**Screening crystals that contain titanium by elastic constant C44**

Among 12 crystals that contain titanium, the aim is to find one with an elastic constant C44 of 115 GPa, within 3 GPa, by calculating the elastic constant C44 with PET-OMAD-S in UPET 0.3.1 for one candidate after another. The volume per atom of each candidate is known from earlier calculations and is listed below.

| candidate | volume per atom (Å³) |
|---|---|
| TiTaCu2 (Heusler) | 14.29 |
| TiMoN (I-4m2) | 11.67 |
| CdTiO3 (R-3) | 11.73 |
| MgTiIn2N4 (P-6m2) | 13.19 |
| TiNiSi (half-Heusler) | 14.03 |
| TiO2 (rutile) | 10.32 |
| Ti2Ir (I4/mcm) | 16.39 |
| HfTiC2 (I4_1/amd) | 11.15 |
| TiTa2MoC2 (P3m1) | 13.00 |
| Ti4HgPbC2 (P-6m2) | 14.78 |
| TiInAu (half-Heusler) | 20.33 |
| Zr2TiNb3 (P-6m2) | 18.72 |

Since earlier results for crystals that contain titanium show a larger volume per atom mostly going with a lower elastic constant C44, the candidates are chosen accordingly.

Calculated first, TiMoN gives 89 GPa. That is too low, so a crystal with a smaller volume per atom comes next: TiO2, whose volume per atom is 10.32 Å³. It gives 116 GPa. Since this is within the tolerance of the target value, this crystal is the one that was looked for, found after two runs.